### Screening crystals that contain tin for a wanted formation energy

Goal: among 13 crystals that contain tin, find one with a formation energy of -2.5912 eV/atom (tolerance 0.1000 eV/atom). Each candidate is calculated separately in ABINIT 10.8.3 at the LDA level. From previous calculations, the volume per atom of each candidate is listed below.

```
candidate	volume per atom (Å³)
V3Sn (Pm-3n)	14.3
GeSnPb2 (P-4m2)	33.7
Si5Sn (P3m1)	21.7
SnSeS (P3m1)	23.1
Sc6InSnC2 (Fm-3m)	17.6
HfSi2SnO8 (Cmmm)	9.7
Li2AuSn (F-43m)	16.1
Au2Sn (I4/mmm)	18.9
SrCaSn2O6 (Imm2)	12.5
Si2GeSn (P-4m2)	23.4
Sn3TeSeS (P3m1)	26.1
GeSnO4 (F-43m)	24.1
BaSrTiSnO6 (Pmm2)	12.6
```

Among crystals that contain tin, a larger volume per atom mostly goes with a higher formation energy, according to earlier results. The choice follows this.

1. First candidate: Si5Sn, with a formation energy of 0.1015 eV/atom.
2. The result is above target. Next comes HfSi2SnO8, whose volume per atom is smaller at 9.7 Å³, and it gives -2.9037 eV/atom.
3. A straight line through the last two results puts the target at a volume per atom of about 10.9 Å³. Nearest among those left is SrCaSn2O6 (12.5 Å³), which gives -2.5745 eV/atom.

This crystal fits the target, and the search ends after three runs.